This brief looks for the biaxial strain in the (0001) plane at which VPtSnSe6 (P3m1) has a density of 6.78 g/cm³, to within 0.01 g/cm³. The calculations use rev-vdW-DF2 and are run with VASP 6.6.1. For reference, the available settings are -1, 0, +1 and +2 %, and no others.

We begin at 0 %, which gives 6.87 g/cm³.
A value that is too high calls for a change of setting, and stretching a crystal usually lowers its density. The next choice is +2 %, with a result of 6.78 g/cm³.
The value is now close enough to 6.78 g/cm³, and the search ends after two runs.